Which biaxial strain in the (11-20) plane brings the band gap of Al2AsP (P3m1) to 1.23 eV? We accept anything within 0.04 eV. To find out, we run PBEsol in VASP 6.6.1. The catch is that runs exist for -4.5, -3, -1.5 and 0 % and for nothing in between.

At -3 %, the first run gives 0.90 eV.
The value is below the target. We do not yet know the direction, so the next run is at 0 %. That gives 1.49 eV.
Use the last two points for a linear estimate. That gives about -1.3 %. The available setting nearest to it is -1.5 %, with 1.20 eV.
That is close enough to the target. The search took three runs.

The table below lists every run described so far. They appear in the order in which they were done.

```
strain (%)  band gap (eV)
-3                   0.90
0                    1.49
-1.5                 1.20
```